We have 10 films with (010) faces that contain nitrogen and want one with an ionisation energy of 5.366 eV, give or take 0.100 eV. The ionisation energy is calculated with r2SCAN, using the unnamed code, for one crystal at a time. The following table gives the mean nearest-neighbour distance for each candidate, as obtained in earlier calculations.

```
candidate       crystal structure    film  mean nearest-neighbour distance (Å)
In5AsP3N(010)                Imm2   4.1 Å                               2.3832
ScAlIn2N4(010)                 Cm   5.1 Å                               1.9547
Y2ScGaN4(010)                  Cm   6.5 Å                               2.0143
SrN6(010)                    Fddd  11.5 Å                               1.3795
ScAlN2(010)                Pna2_1  10.3 Å                               1.9003
CdGeN2(010)                Pna2_1   6.9 Å                               1.9024
YScN2(010)                   C2/m   8.3 Å                               2.1849
GaInN2(010)                  R-3m   9.5 Å                               2.0232
Al2In2PN3(010)                 Cm   3.5 Å                               1.9123
La2SeNF(010)                 C2/m   8.1 Å                               2.4084
```

Earlier results for films with (010) faces that contain nitrogen suggest a trend: a larger mean nearest-neighbour distance usually comes with a lower ionisation energy. The choice of candidates follows this trend.

1. We start with YScN2(010). Its ionisation energy is 2.986 eV.
2. The result is below the target, so the next candidate should have a smaller mean nearest-neighbour distance. We take SrN6(010), whose mean nearest-neighbour distance is 1.3795 Å, and get 5.842 eV.
3. That is too high, so we turn to a crystal with a larger mean nearest-neighbour distance: ScAlN2(010), with 1.9003 Å. It gives 4.749 eV.

After three runs, the search ends without a match. The results so far, together with the rule that guided the search, place the wanted crystal at a mean nearest-neighbour distance between 1.3795 Å and 1.9003 Å, but none of the untried candidates falls in that range. The closest result was that of SrN6(010), at 5.842 eV.